Here we look for the share of Sb replaced by As at which the formation energy of AlGa4Sb5 (Imm2) equals -0.25 eV/atom, within 0.01 eV/atom, based on r2SCAN calculations in GPAW 26.7.0. Runs are available only at the following settings: 0, 40, 60, 80 and 100 %.

A first run at 40 % yields -0.33 eV/atom.

Too low so far. To find out which way to move, a second run is done at 0 %, with a result of -0.25 eV/atom.

This is close enough to -0.25 eV/atom, so no further runs are needed.